**A search among crystals of space group R3m that contain germanium for a prescribed minimum direct gap**

Among 12 crystals of space group R3m that contain germanium, we seek one with a minimum direct gap of 0.97 eV to within 0.05 eV, calculating the minimum direct gap with PBEsol in VASP for one candidate at a time.

Each candidate is listed below together with its mean atomic mass, which is known beforehand.

```
candidate     mean atomic mass (u)
CsGeI3                         117
MgCdGe2O4                       43
Ti5Pt5Si2Ge3                    99
Si3Ge2                          46
CsGeCl3                         62
Si5Ge3                          45
CsGeBr3                         89
SiGe9                           68
GeSe                            76
GeSnN2                          55
Ge4Sn3Te3Se4                    96
ZrGe2SnO6                       45
```

In the case of crystals of space group R3m that contain germanium, earlier work shows that a higher mean atomic mass is largely associated with a smaller minimum direct gap, and the search is steered accordingly. The search starts with SiGe9, yielding 0.15 eV. As this falls short of the target, a crystal with a lower mean atomic mass is chosen next: Si5Ge3, with 45 u, which gives 0.97 eV. As this matches the target within the tolerance, the crystal sought has been found and the search terminates.